To find the biaxial strain in the (10-10) plane giving ZnS (P6_3mc) a strain normal to the plane of -0.843 % (tolerance 0.200 %), a series of r2SCAN calculations was run in VASP. Calculations are available only at the following settings: -2, -1, +1 and +2 %.

A first calculation at -2 % yields 1.641 %.

The last value is too high. Because a crystal that is stretched in a plane usually gets thinner across it, the search moves to -1 %. The result there is 0.794 %.

A straight line through the last two runs reaches the target at about +0.9 %. The nearest available setting is +1 %, which gives -0.825 %.

This is within the tolerance, and the search ends.